## Which of the crystals that contain cobalt reaches the wanted mean nearest-neighbour distance

The aim is to find, among 12 crystals that contain cobalt, one with a mean nearest-neighbour distance of 2.32 Å, within 0.01 Å. Candidates are calculated one after another with LAK in VASP 6.6.1. The candidates and their known mean atomic masses are as follows.

| candidate | structure | mean atomic mass (u) |
|---|---|---|
| ZrCoPt2Si4 | Pm | 81.6 |
| NbCo2Pt | Heusler | 101.5 |
| CoSn | P6/mmm | 88.8 |
| Co2WMo | Cmmm | 99.4 |
| CoNi2RuSi8 | P2/m | 41.8 |
| CoPdSi2 | Pmc2_1 | 55.4 |
| CoIrRuW | Pmmm | 134.0 |
| CoRu5Mo2 | Amm2 | 94.5 |
| CoGe | P2_13 | 65.8 |
| InCoF4 | P-43m | 41.6 |
| AlCoPt | half-Heusler | 93.7 |
| HfCoPt2Si4 | Pm | 92.5 |

The search relies on a trend seen in earlier results for crystals that contain cobalt. Those with a higher mean atomic mass mostly have a larger mean nearest-neighbour distance. The first calculation, for CoRu5Mo2, gives 2.67 Å. That is too high, so the next candidate has a lower mean atomic mass: CoPdSi2, with 55.4 u. It gives 2.32 Å. That settles it: this is the crystal that was looked for.